Search over pressure for a target minimum optical phonon frequency in NiSi2 (fluorite)

Calculations with r2SCAN in the unnamed code serve to locate the pressure at which NiSi2 (fluorite) reaches a minimum optical phonon frequency of 332.6 cm⁻¹, within 1.0 cm⁻¹. The available settings were limited to 0, 2, 4, 6 and 8 GPa.

At 8 GPa, the first run yields 347.0 cm⁻¹. Starting at the edge of the range produced a result that was too high. The search therefore continues on the one remaining side with 4 GPa, for which the calculation gives 333.3 cm⁻¹. That result lies close enough to 332.6 cm⁻¹, so no further run is needed.